A minimum direct gap of 0.49 eV, within 0.01 eV, is targeted for GaAs (zinc blende) by varying the pressure. All runs were made in Quantum ESPRESSO 7.5 with PBE+D3. Only a fixed set of settings can be used for the runs, namely 0, 0.5, 1, 1.5 and 2 GPa.

A first calculation was made at 2 GPa, giving 0.54 eV. A result that is too high at the edge of the range leaves only one direction open. Accordingly, 1 GPa was chosen next, giving 0.44 eV. A straight line through the last two runs reaches the target at about 1.50 GPa. The nearest available setting is 1.5 GPa, which gives 0.49 eV. This falls within the tolerance, so the search is complete after three runs.